ZrCdAu6Se6 (R3): setting the density through the choice of pressure

The question is at which pressure the density of ZrCdAu6Se6 (R3) reaches 10.71 g/cm³, within 0.10 g/cm³. I approached it with PBEsol calculations in GPAW. Calculations can only be run at the following settings: 0, 2, 4 and 6 GPa.

At 0 GPa, the calculation gives 9.13 g/cm³. Because pressure raises the density, and the current value is too low, the appropriate next step is 4 GPa. The run there gives 10.67 g/cm³. The result is within the tolerance, which ends the search after two runs.